Which share of Se replaced by S gives MoTeSe (single layer) a band gap of 1.09 eV? The tolerance is 0.02 eV. Runs with PBEsol in FLEUR settle this. These calculations start from structures relaxed with r2SCAN. The permitted settings are 0, 33.3, 66.7 and 100 %. Runs at other settings are not possible.

The first run, at 0 %, gives 1.26 eV.

The first setting tried was the outermost one available. The value it produced was too high. Only one direction is left open. The next run uses 33.3 % and returns 1.20 eV.

The last two runs define a straight line. It meets the target at about 94 %. At 100 %, the nearest setting, the value is 0.95 eV.

Drawing a straight line through the last two results gives about 63 %. The closest setting available is 66.7 %. It yields 1.08 eV.

This value counts as a match for the target of 1.09 eV. The search ends here.

The runs are summarized below. The rows follow the sequence of calculations.

| share replaced (%) | band gap (eV) |
|---|---|
| 0 | 1.26 |
| 33.3 | 1.20 |
| 100 | 0.95 |
| 66.7 | 1.08 |